## Screening films with (001) faces that contain oxygen by electron affinity

Among 12 films with (001) faces that contain oxygen I want to find one with an electron affinity of 5.266 eV, within 0.100 eV. The electron affinity is computed with LDA in GPAW for one candidate after another. I should add that the structures themselves were relaxed earlier with PBEsol, not with the method used for these values.

The table below lists the band gap of every candidate, taken from earlier calculations.

| candidate | crystal structure | film | band gap (eV) |
|---|---|---|---|
| SnO2(001) | P4_2/mnm | 8.0 Å | 0.5 |
| Zr3Hf2O10(001) | – | 8 Å, Hf at the surface | 3.1 |
| Ga2O3(001) | C2/m | 11.3 Å | 1.1 |
| MgWO4(001) | P2/c | 9.9 Å | 3.1 |
| CaMgO4(001) | P2_1/c | 7.7 Å | 2.9 |
| LiAlO2(001) | P4_12_12 | 4.7 Å | 3.5 |
| In2O3(001) | C2/c | 10.6 Å | 1.3 |
| MgZnO2(001) | – | 12 Å, Zn at the surface | 1.2 |
| GeO2(001) | rutile | 4.3 Å | 0.6 |
| HfSO(001) | P2_13 | 11.3 Å | 1.9 |
| AlGaO3(001) | C2/m | 11.1 Å | 1.9 |
| SiGeO4(001) | P2_1 | 21.1 Å | 2.8 |

Among films with (001) faces that contain oxygen, a larger band gap has mostly gone with a smaller electron affinity in earlier results, so I let that steer the search.

To begin, I calculate AlGaO3(001) and obtain an electron affinity of 5.118 eV.

Too low, then. I move to In2O3(001), whose band gap is smaller at 1.3 eV, and get 5.331 eV.

That meets the target 5.266 eV within the tolerance, so the search ends with this crystal.